Among 10 films with (001) faces, one is sought whose surface energy equals 0.66 J/m² within 0.07 J/m². Each candidate is calculated in turn with rigid-ion Morse in LAMMPS.

From earlier calculations, the mean nearest-neighbour distance is known for every candidate. The values are shown below.

```
candidate      crystal structure    film  mean nearest-neighbour distance (Å)
MgO(001)               rock salt  17.0 Å                                2.117
MgSn2O5(001)                Cmcm  10.2 Å                                1.957
TiSiO4(001)                 P2/c   6.7 Å                                1.763
GdScO3(001)                 Pnma  10.9 Å                                2.134
Sr2TiO4(001)              I4/mmm  12.5 Å                                2.151
Si2SnO6(001)                C2/c  10.2 Å                                1.665
MgZr2O5(001)                Cmcm  15.6 Å                                2.022
Mg3Zn2O5(001)               Immm  15.1 Å                                2.065
Al2O3(001)                  C2/m  10.9 Å                                1.715
BaO(001)               rock salt  11.0 Å                                2.751
```

The choice is guided by earlier results for films with (001) faces, in which a larger mean nearest-neighbour distance was mostly accompanied by a lower surface energy. For the first candidate, MgZr2O5(001), the calculated surface energy is 2.53 J/m². The value exceeds the target. The next choice is Sr2TiO4(001), which has a larger mean nearest-neighbour distance of 2.151 Å, and the calculation gives 0.68 J/m². Since this result is within the tolerance of the target value, the search among the candidates is complete.